The task is to determine the biaxial strain in the (100) plane that brings the band gap of SiO2 (I4_1/amd) to 5.152 eV ± 0.040 eV, by calculations with PBEsol in FLEUR. Only the settings 0, +1.5, +3 and +4.5 % can be computed.

The first run, at 0 %, gives 6.036 eV.

A value too high at the extreme setting leaves settings on one side only. Of these, +3 % comes next. Its result is 5.454 eV.

A linear estimate from the last two results puts the target near +4.6 %. The closest setting available, +4.5 %, gives 5.170 eV.

The search ends here, after three runs. The result is within the tolerance.